### Screening crystals of space group R3m that contain sulfur by minimum direct gap

Search across 14 crystals of space group R3m that contain sulfur. Target minimum direct gap: 0.813 eV ± 0.090 eV. Each candidate is run with r2SCAN in VASP 6.6.1. For each candidate, formation energy is already known from earlier calculations:

| candidate | formation energy (eV/atom) |
|---|---|
| MgZnS2 | -1.3014 |
| Zn5Se2S3 | -0.9155 |
| HfTeS | -1.2152 |
| CdGeTeS | -0.2844 |
| Cd5Te4S | -0.5787 |
| Mg4CdSe2S3 | -1.4023 |
| Zn4CdSe3S2 | -0.8542 |
| MgAlGaS4 | -1.0836 |
| Cd2SnPb2S5 | -0.6195 |
| AlCdSbS | -0.5774 |
| Zn2SeS | -0.9023 |
| ScInS2 | -1.5021 |
| MgZnCd2S4 | -1.0338 |
| VCu3SeS3 | -0.6952 |

Earlier results for crystals of space group R3m that contain sulfur show that a higher formation energy mostly comes with a smaller minimum direct gap. This guides the choice of candidate.

First candidate: Mg4CdSe2S3. Minimum direct gap: 2.772 eV. This is too high, so a crystal with a higher formation energy comes next: AlCdSbS, whose formation energy is -0.5774 eV/atom. It gives 0.645 eV. Line through the last two results: formation energy ≈ -0.6426 eV/atom. Nearest candidate left is Cd2SnPb2S5 at -0.6195 eV/atom. It gives 0.814 eV. The result is close enough to 0.813 eV, so this crystal is the one. Search finished.